Target: an ionisation energy of 5.029 eV within 0.080 eV, among 11 films with (001) faces. Each candidate is calculated in turn with PBEsol in Quantum ESPRESSO. For each candidate, the band gap from earlier calculations is as follows.

| candidate | crystal structure | film | band gap (eV) |
|---|---|---|---|
| Sc2SnO5(001) | Cmcm | 10.4 Å | 3.3 |
| SiGe(001) | Pmma | 22.2 Å, H-capped | 0.6 |
| Rb2CaH3Br(001) | – | 15 Å, Br at the surface | 3.4 |
| Si(001) | diamond | 21.7 Å, H-capped | 0.7 |
| SrWO4(001) | I4_1/a | 8.9 Å | 4.4 |
| LaGaO3(001) | Pnma | 8.3 Å | 2.7 |
| HfO2(001) | I4_1/amd | 10.5 Å | 3.7 |
| MgC2(001) | I4/mmm | 8.4 Å | 2.3 |
| Sn(001) | diamond | 6.5 Å, H-capped | 1.2 |
| Al2Ga2SiO8(001) | C2/m | 22.3 Å | 1.9 |
| LiAlO2(001) | P4_12_12 | 9.4 Å | 3.8 |

Earlier results for films with (001) faces show that a larger band gap mostly goes with a higher ionisation energy. This guides the choice among the candidates.

LiAlO2(001) comes first and gives 6.341 eV. The result is too high, so Al2Ga2SiO8(001) follows, with a smaller band gap of 1.9 eV. It yields 6.679 eV. With Al2Ga2SiO8(001), the result moves away from the target despite its band gap. The search proceeds. To bring the value down, SiGe(001) with a smaller band gap (0.6 eV) is calculated next: 4.486 eV. The last two results, joined by a straight line, reach the target at a band gap of about 0.9 eV. Of the remaining crystals, Si(001) with 0.7 eV is closest. It gives 4.765 eV. The result is too low, so Sn(001) follows, with a larger band gap of 1.2 eV. It yields 5.033 eV. With the result inside the tolerance of the target, this crystal is the one sought. The search took five runs.